Target: a volume per atom of 14.30 Å³ (within 0.02 Å³) for NiRuMo6 (Pm-3). The strain along [001] under uniaxial stress is varied and each setting is calculated with PBEsol in VASP 6.6.1. Calculations are available only at -4.5, -3, -1.5 and 0 %.

The first run, at 0 %, gives 14.60 Å³. The last result is too high. As stretching a crystal usually gives it more volume, the next candidate is -3 %, whose run gives 14.39 Å³. A straight line through the last two runs reaches the target at about -4.3 %. The nearest available setting, -4.5 %, gives 14.29 Å³. This value is close enough to 14.30 Å³, so no further runs are needed. Total: three runs.